Among 12 films with (11-20) faces that contain phosphorus, we search for one with an electron affinity of 3.58 eV within 0.06 eV, calculating each candidate separately with HSE06@PBE in GPAW. Before these calculations, all structures were relaxed with a different method, r2SCAN.

Before starting, we collect the band gap of each candidate from earlier calculations in a table.

```
candidate,crystal structure,film,band gap (eV)
Ba2PCl(11-20),R-3m,4.6 Å,1.921
AlP(11-20),wurtzite,9.7 Å,2.683
AlInSbP(11-20),R3m,4.3 Å,2.304
AlInAsP(11-20),P3m1,8.2 Å,2.377
AlGa2AsP2(11-20),P3m1,5.9 Å,1.121
Al2SbP(11-20),P3m1,14.3 Å,1.288
In3AsP2(11-20),P3m1,4.2 Å,2.342
Al2AsP(11-20),R3m,3.9 Å,2.938
GaAlP2(11-20),P3m1,3.8 Å,2.890
GaInP2(11-20),P3m1,10.0 Å,2.065
Al2GaAsP2(11-20),P3m1,5.9 Å,1.127
Ga2AsP(11-20),R3m,9.8 Å,1.496
```

For films with (11-20) faces that contain phosphorus, a larger band gap mostly goes with a smaller electron affinity, as earlier results show. We use this to choose.

For AlInSbP(11-20), the first candidate, the result is 3.38 eV.

To bring the value up, the next candidate has a smaller band gap: GaInP2(11-20) (2.065 eV). It returns 3.62 eV.

With this crystal the search ends after two runs.